This exercise finds the pressure giving Cu2ZnSnSe4 (I-42m) a density of 5.90 g/cm³, within 0.03 g/cm³. All runs are PBEsol calculations in VASP. Only the settings 0, 2, 4, 6 and 8 GPa are available for runs.

We start at 0 GPa and obtain 5.73 g/cm³. So far the result is too low. We know that pressure raises the density. This points to 2 GPa as the next setting, which gives 5.89 g/cm³. With 5.89 g/cm³ at 2 GPa, the target of 5.90 g/cm³ is met after two runs.